The search concerns 10 sheets that contain gallium, and the goal is an effective electron mass of 0.28 mₑ, within 0.01 mₑ. With PBE+D3(BJ) in the unnamed plane-wave code, the candidates are calculated one at a time.

Values of the band gap, known from earlier calculations, are available for all candidates and are gathered below.

```json
[
  {"candidate": "GaSe", "form": "single layer", "band gap (eV)": 2.048},
  {"candidate": "Ga3TlGe4Te4", "form": "single layer", "band gap (eV)": 0.424},
  {"candidate": "GaIn3Se3S", "form": "2 layers", "band gap (eV)": 1.146},
  {"candidate": "GaInSe3", "form": "single layer", "band gap (eV)": 0.473},
  {"candidate": "GaInTeSe", "form": "3 layers", "band gap (eV)": 0.671},
  {"candidate": "Ga2TeSe", "form": "single layer", "band gap (eV)": 1.251},
  {"candidate": "Ga3In3TeSe5", "form": "2 layers", "band gap (eV)": 1.107},
  {"candidate": "GaS", "form": "4 layers", "band gap (eV)": 1.733},
  {"candidate": "GaInTe2", "form": "3 layers", "band gap (eV)": 0.526},
  {"candidate": "GaTeCl", "form": "single layer", "band gap (eV)": 2.306}
]
```

Previous results for sheets that contain gallium indicate that a larger band gap mostly comes with a larger effective electron mass. Candidates are chosen with this in mind.

The first candidate is GaTeCl, whose effective electron mass comes out at 0.31 mₑ. Above the target as it is, this result calls for a crystal with a smaller band gap. The choice falls on GaS, with 1.733 eV, which gives 0.50 mₑ. Here the rule of thumb fails, as the value for GaS has moved away from the target. Other factors besides the band gap must play a part, and further candidates are needed. Since the value exceeds the target, the search moves to GaInTe2, whose band gap of 0.526 eV is smaller. Its result is 0.28 mₑ. That matches the target of 0.28 mₑ within the tolerance, so this is the crystal that was looked for.